This memo sets out a search for the pressure giving Si3Sn (P3m1) a mean nearest-neighbour distance of 2.408 Å within 0.003 Å, using r2SCAN calculations in VASP 6.6.1. Runs are limited to 0, 1.5, 3 and 6 GPa, and no intermediate settings are available.

The initial run was made at 0 GPa and gave 2.434 Å. Because pressure usually brings the atoms closer together, a value that is too high points towards 3 GPa. That setting is run next and yields 2.406 Å.

3 GPa gives 2.406 Å, which satisfies the target. In total, two runs were needed. Interpolated between runs, the setting for exactly 2.408 Å is approximately 2.79 GPa.